The search covers 13 crystals that contain oxygen and stops at one whose density is 5.890 g/cm³, within 0.100 g/cm³. Calculations use PET-OMat-S in UPET 0.3.1, one candidate per run. Each candidate's mean atomic mass is available in advance and appears in the table below.

```
candidate,structure,mean atomic mass (u)
ZrHfO4,P2_1/c,55.6
YGa3O6,R3,39.4
SiO2,C2/m,20.0
NaO,P-62m,19.5
LaEuTi2O6,P4/mmm,48.3
LuAlO3,P6_3/mmc,50.0
Li4NiRu3O8,R-3m,32.4
LaSc2FeO6,R3,38.1
LaTaO4,C2/c,64.0
LaLuY2O6,Pm,58.8
NaYVO4,I4mm,32.4
BaZr2PbO6,Pmm2,62.3
Mg3ZnO4,Cmmm,25.3
```

Earlier results for crystals that contain oxygen show that those with a higher mean atomic mass mostly have a higher density. The search uses this to choose the next candidate. The search starts with LaTaO4, which gives 7.552 g/cm³. With the value too high, LaEuTi2O6 follows, with a lower mean atomic mass of 48.3 u. It yields 6.502 g/cm³. The last two results define a straight line that meets the target at a mean atomic mass of about 39.1 u. The nearest remaining candidate, YGa3O6 at 39.4 u, yields 5.884 g/cm³. This crystal meets the target of 5.890 g/cm³, found after three runs.